Finding a desired longitudinal speed of sound among crystals that contain tantalum

The goal is a longitudinal speed of sound of 4.93 km/s, within 0.10 km/s. We test 16 crystals that contain tantalum one by one, using CHGNet 0.3.0 in the chgnet package.

The table lists the mean atomic mass of each candidate, which is already known.

| candidate | structure | mean atomic mass (u) |
|---|---|---|
| HfTi2TaO8 | Cmmm | 48.60 |
| Ti2TaNbO8 | C2/m | 41.47 |
| TaN | rock salt | 97.48 |
| Ta3Mo | P4/mmm | 159.70 |
| NaLaTaAlO6 | F-43m | 46.58 |
| TaW2O8 | Cmmm | 61.51 |
| TaRuO4 | Cmmm | 57.67 |
| TaSi2 | P6_222 | 79.04 |
| Mg2TaMoO6 | R3 | 42.15 |
| Ta3VO8 | P2/m | 60.15 |
| ZrHfTa2O8 | C222 | 63.30 |
| TaAu | P4/mmm | 188.96 |
| Ta2NbVO8 | Cmm2 | 52.81 |
| Ba2TaFeO6 | P4/mmm | 60.74 |
| Hf2TiTaO8 | P2 | 59.48 |
| TaVO4 | I-4m2 | 49.31 |

For crystals that contain tantalum, mean atomic mass and longitudinal speed of sound mostly move in opposite directions in earlier results. A higher mean atomic mass therefore suggests a lower longitudinal speed of sound. The first candidate is TaVO4. Its longitudinal speed of sound comes out at 5.44 km/s. Since the value is too high, we try TaSi2. Its mean atomic mass of 79.04 u is higher. The result is 4.60 km/s. A linear estimate from the last two results points to a mean atomic mass near 67.36 u. The closest remaining candidate is ZrHfTa2O8 (63.30 u). Its result is 4.47 km/s. Against expectation, ZrHfTa2O8 moved the result away from the target. Mean atomic mass is only part of the picture. The search continues. Since the value is too low, we try Ta2NbVO8. Its mean atomic mass of 52.81 u is lower. The result is 5.60 km/s. By a straight line through the last two points, the target lies near a mean atomic mass of 59.03 u. We take Hf2TiTaO8, with 59.48 u, and obtain 4.99 km/s. With 4.99 km/s, Hf2TiTaO8 meets the target.